**Setting the density of ZrHfO4 (Pc) through the biaxial strain in the (001) plane**

At what biaxial strain in the (001) plane does the density of ZrHfO4 (Pc) come to 8.09 g/cm³, within 0.01 g/cm³? The runs below, done with vdW-DF in SIESTA, answer this. I should say that runs are possible at -2.4, -1.6, -0.8 and 0 % and at nothing in between.

At −1.6 %, the first calculation gave 8.00 g/cm³. The value so far is too low. Since stretching a crystal usually lowers its density, the next setting belongs on the side that corrects this, so I tried −2.4 %, which gives 8.09 g/cm³. This result is close enough to 8.09 g/cm³, so no further runs are needed. The search took two runs in total.